# On locating a prescribed volume per atom among crystals that contain hafnium

One of 12 crystals that contain hafnium with a volume per atom of 15.05 Å³, within a tolerance of 0.30 Å³, is sought. The candidates are calculated in turn with r2SCAN+SOC, using the unnamed code. The candidates are listed below together with their mean atomic mass, which is already known.

| candidate | mean atomic mass (u) |
|---|---|
| Ba2HfPbO6 (P4/mmm) | 75.63 |
| ZrHf3O8 (P-4m2) | 62.89 |
| HfSn2 (P6_222) | 138.64 |
| HfZn3Al3 (R-3m) | 65.08 |
| Hf2TiCN2 (I4/mmm) | 74.15 |
| HfTi2WSi4 (Pm) | 71.30 |
| HfTiO4 (P-4m2) | 48.39 |
| HfZn2 (cubic Laves) | 103.08 |
| HfO2 (P4_2/nmc) | 70.16 |
| SrHfO3 (cubic perovskite) | 62.82 |
| CaHfO3 (cubic perovskite) | 53.31 |
| HfTaSi (Fmmm) | 129.17 |

The selection makes use of the observation, from earlier results for crystals that contain hafnium, that a higher mean atomic mass is mostly accompanied by a larger volume per atom.

1. A value of 11.14 Å³ results for ZrHf3O8, the first candidate.
2. Since the value falls short of the target, a candidate with a higher mean atomic mass is chosen, namely HfZn2 (103.08 u). The calculation yields 16.07 Å³.
3. To lower the result, a crystal with a lower mean atomic mass is required, and Hf2TiCN2, with 74.15 u, is selected. It gives 11.25 Å³.
4. The value is too low. The next candidate is therefore Ba2HfPbO6, whose mean atomic mass is higher, at 75.63 u, and for which 15.11 Å³ is obtained.

This crystal is therefore the one that was sought, and the search ends.